# A search for a set density of states near the Fermi level across films that contain molybdenum

Goal: pick, from 16 films that contain molybdenum, a crystal with a density of states near the Fermi level of 0.713 states/eV per atom within 0.030 states/eV per atom. The density of states near the Fermi level comes from PBE runs in VASP 6.6.1, one candidate at a time. The following table gives the mean nearest-neighbour distance of the candidates, taken from earlier calculations.

```
candidate	crystal structure	film	mean nearest-neighbour distance (Å)
IrMo(001)	Pmma	9.7 Å	2.71
FeMo2(001)	–	13 Å, Mo at the surface	2.58
MoSiC2(11-20)	R3m	7.8 Å	1.89
TiMo3N2(100)	Imm2	6.4 Å	2.06
WMoC2(10-10)	P-3m1	10.1 Å	2.16
MoO2(001)	P4_2/mnm	6.4 Å	1.87
CoMo2S4(001)	C2/m	16.1 Å	2.28
TaWMo(010)	Cmmm	20.3 Å	2.73
MoC(11-20)	WC type	5.8 Å	2.09
WMo2(010)	Fmmm	4.5 Å	2.58
Nb2WMo2(010)	Fmm2	4.6 Å	2.61
HfMoP2(010)	Imm2	5.1 Å	2.45
CoMoSi(110)	half-Heusler	3.9 Å	2.27
WMo(110)	P4/mmm	6.7 Å	2.68
WMoN2(100)	Imm2	8.6 Å	2.13
NbNi2Mo(001)	–	11 Å, Nb at the surface	2.55
```

Earlier results for films that contain molybdenum show that a larger mean nearest-neighbour distance mostly goes with a higher density of states near the Fermi level. This guides the choice of the next candidate.

The search begins with FeMo2(001). Its density of states near the Fermi level comes out at 0.911 states/eV per atom.

That is too high, so the next candidate has a smaller mean nearest-neighbour distance: HfMoP2(010), at 2.45 Å. It gives 0.702 states/eV per atom.

The result lies within the tolerance, so this is the crystal we look for, found after two runs.